HfTi3O8 (P-4m2): the biaxial strain in the (100) plane that gives a wanted strain normal to the plane

We searched for the biaxial strain in the (100) plane that brings the strain normal to the plane of HfTi3O8 (P-4m2) to 0.4 % within 0.1 %, using SevenNet-0+D3(BJ) in SevenNet. The calculations are limited to -1, -0.5, +0.5 and +1 %.

Starting at −1 %, we obtain 0.8 %. The value so far is too high. Since a crystal that is stretched in a plane usually gets thinner across it, the next setting is +0.5 %, which gives −0.4 %. A linear estimate from the last two runs puts the target at about −0.50 %, so we run the closest setting, −0.5 %, and get 0.4 %. This lies close enough to the target of 0.4 %, and the search is complete after three runs.

The full sequence of runs is given below.

```
strain (%)  normal strain (%)
−1                        0.8
0.5                      −0.4
−0.5                      0.4
```